To find a crystal among 12 crystals that contain indium whose effective hole mass equals 0.207 mₑ within 0.030 mₑ, we calculated the effective hole mass candidate by candidate using PBE+D3(BJ) in ABINIT.

The table below lists the minimum direct gap of each candidate, as known from earlier calculations.

```json
[
  {"candidate": "In8Te2Se3S3 (Pm)", "minimum direct gap (eV)": 0.443},
  {"candidate": "In2SeS (P-3m1)", "minimum direct gap (eV)": 0.560},
  {"candidate": "Ga4In4Se5S3 (P3m1)", "minimum direct gap (eV)": 0.594},
  {"candidate": "InBiTeSe2 (R3m)", "minimum direct gap (eV)": 0.473},
  {"candidate": "InAgI4 (P2/m)", "minimum direct gap (eV)": 0.843},
  {"candidate": "AlGaIn4Se3S3 (Cm)", "minimum direct gap (eV)": 1.383},
  {"candidate": "In4Te2SeS (Cm)", "minimum direct gap (eV)": 0.327},
  {"candidate": "In8Se5S3 (P3m1)", "minimum direct gap (eV)": 0.447},
  {"candidate": "Ga3InS4 (P3m1)", "minimum direct gap (eV)": 1.267},
  {"candidate": "In3Se2S (Cm)", "minimum direct gap (eV)": 0.436},
  {"candidate": "GaInS2 (P-6m2)", "minimum direct gap (eV)": 0.968},
  {"candidate": "AlInS3 (Cm)", "minimum direct gap (eV)": 1.930}
]
```

Since earlier results for crystals that contain indium show that a larger effective hole mass is mostly found where the minimum direct gap is larger, the search was directed accordingly. The search started with In8Se5S3, whose effective hole mass comes out as 0.155 mₑ. The value falls short of the target, and we therefore selected In2SeS, whose minimum direct gap of 0.560 eV is larger. Its calculation gives 0.187 mₑ. The crystal thus meets the target of 0.207 mₑ within the tolerance and is the one the search was aimed at.